### Finding a crystal with a wanted effective hole mass among crystals of four elements

Which of 10 crystals of four elements has an effective hole mass of 0.625 mₑ, within 0.009 mₑ? We calculate the effective hole mass for one candidate at a time with BLYP+D3 in SIESTA 5.4.2. From earlier calculations, the candidates have these minimum direct gaps:

\begin{tabular}{lr}
\hline
candidate & minimum direct gap (eV) \\
\hline
Al2GaSb2As (I-4m2) & 0.3 \\
Mg2Zn2SeS3 (P3m1) & 2.2 \\
NaLaMg4P4 (P2/m) & 1.0 \\
Rb2Au2I3Cl3 (Fmm2) & 0.3 \\
NaLaMg4Bi4 (P2/m) & 0.6 \\
NaLaMg4As4 (P2/m) & 1.0 \\
Al2GaAsP2 (I-4m2) & 1.7 \\
NaLaMg4Sb4 (P2/m) & 0.6 \\
AlInCu2Te4 (I-4) & 0.5 \\
K2Au2I3Cl3 (Fmm2) & 0.3 \\
\hline
\end{tabular}

Among crystals of four elements, those with a larger minimum direct gap mostly have a larger effective hole mass, according to earlier results. The search follows this.

1. First comes NaLaMg4P4, with a result of 0.373 mₑ.
2. The result falls short of the target, so a larger minimum direct gap is needed. Mg2Zn2SeS3 has 2.2 eV and gives 0.626 mₑ.

This crystal fits. No further candidate is needed.